## Which share of Ge replaced by Sn gives Si7Ge3C2 (Cm) the wanted density of states near the Fermi level

At which share of Ge replaced by Sn does the density of states near the Fermi level of Si7Ge3C2 (Cm) reach 0.188 states/eV per atom, within 0.008 states/eV per atom? PBEsol calculations in VASP answer this. No setting other than 0, 33.3, 66.7 and 100 % can be run.

Run one, at 33.3 %: 0.131 states/eV per atom. One run cannot show the direction for a value below the target. A run at 66.7 % is added and gives 0.188 states/eV per atom. This is within the tolerance, so the search ends.